### Screening crystals of space group Amm2 for a target Debye temperature

Among 10 crystals of space group Amm2, which one has a Debye temperature of 396.14 K, to within 9.00 K? Candidates are calculated one after the other with SevenNet-0 in SevenNet 0.13.0.

Values of the volume per atom from earlier calculations are available for each candidate and are shown in the table below.

```
candidate     volume per atom (Å³)
Zr2VRu3Si3                  15.342
Nb3Mo2C2N3                  10.959
TaVN2                       10.089
Rb2CuAuO4                   21.438
BaHf2PbO6                   14.710
MnFe3CoNiPt2                12.537
Ti2TaPd3Si3                 15.072
Sc2SiGe                     18.745
MgZr4ZnO10                  14.004
Ba2NbInO6                   15.284
```

In earlier results for crystals of space group Amm2, those with a larger volume per atom have mostly shown a lower Debye temperature. The search makes use of this relation when selecting candidates. Starting with Nb3Mo2C2N3, the result obtained is 594.95 K. Since the result exceeds the target, the next candidate should have a larger volume per atom. Zr2VRu3Si3, at 15.342 Å³, is selected and yields 336.20 K. On a linear estimate from the last two results, the target corresponds to a volume per atom of about 14.327 Å³. The candidate nearest to this is MgZr4ZnO10, at 14.004 Å³, and the calculation gives 456.29 K. A linear estimate from the two most recent results puts the target near a volume per atom of 14.674 Å³. The nearest remaining candidate is BaHf2PbO6 (14.710 Å³), which yields 391.36 K. This is the crystal that was sought, and the search concludes here.